We wanted to find the biaxial strain in the plane normal to [001] at which MoSi2 (I4/mmm) had a pressure of -7.5 GPa, give or take 0.6 GPa. For that we ran LDA in the unnamed plane-wave code. Only the settings -3, -2.5, -2, -1.5, -1, -0.5, +0.5, +1, +1.5, +2, +2.5 and +3 % are admissible for the calculations.

Our first try was at -0.5 %, which came out at 1.7 GPa. At this point the value was too high. We knew that stretching a crystal lowers the pressure in it, so we moved to +1.5 %, which gave -4.8 GPa. Joining the last two results with a straight line pointed to about +2.33 % for the target. The run at +2.5 %, the nearest available setting, gave -7.7 GPa. This was close enough to -7.5 GPa, so no further runs were needed.